**Finding the biaxial strain in the (001) plane that gives AlN (zinc blende) a chosen minimum optical phonon frequency**

The question here is at which biaxial strain in the (001) plane the minimum optical phonon frequency of AlN (zinc blende) reaches 628.6 cm⁻¹, within 2.0 cm⁻¹. I answered it with PBEsol calculations in VASP. The set of possible settings is -1.6, -0.8, +0.8 and +1.6 %, and no others can be run.

At +0.8 %, the first run gives 639.8 cm⁻¹. The first result is too high. It is not yet clear which way to go. To find out, a run at -0.8 % follows. It gives 655.8 cm⁻¹. The last two runs define a straight line. This line reaches the target at roughly +1.92 %. The run at the nearest setting, +1.6 %, gives 627.6 cm⁻¹. The result matches 628.6 cm⁻¹ within the tolerance. So the search stops after three runs.